Selecting among crystals of three elements by band gap

The aim is a crystal among 9 crystals of three elements whose band gap is 1.79 eV, within 0.10 eV. The band gap is obtained with WC in GPAW for one candidate after another. All calculations use crystal structures relaxed previously with PBEsol. For each candidate, the mean atomic mass is known in advance:

```
candidate  structure  mean atomic mass (u)
Mg6SeS5         P3m1                    32
AlGa5P6           R3                    47
ZrHfSe4         Cmmm                    98
ZnGeN2        Pna2_1                    42
B2PN            P3m1                    17
LiNbO3           R-3                    30
Mg4TeSe3        P3m1                    58
SrCu2O2     I4_1/amd                    49
Ti2SnC      P6_3/mmc                    57
```

Earlier data on crystals of three elements show that the band gap is mostly smaller where the mean atomic mass is higher. This holds for crystals of three elements and directs the search. The search starts with Mg4TeSe3, which gives 1.59 eV. Too low, so the search moves to a lower mean atomic mass. Ti2SnC, with 57 u, gives 0.00 eV. With Ti2SnC, the result moves the wrong way despite the rule of thumb, so the mean atomic mass does not explain everything. The search proceeds. Since the value is below the target, Mg6SeS5 is chosen for its lower mean atomic mass of 32 u. Its result is 2.63 eV. Linear estimation places the target at a mean atomic mass near 40 u. Among the candidates left, ZnGeN2 lies nearest, at 42 u, and its result is 1.85 eV. This crystal meets the target of 1.79 eV, so the search stops here.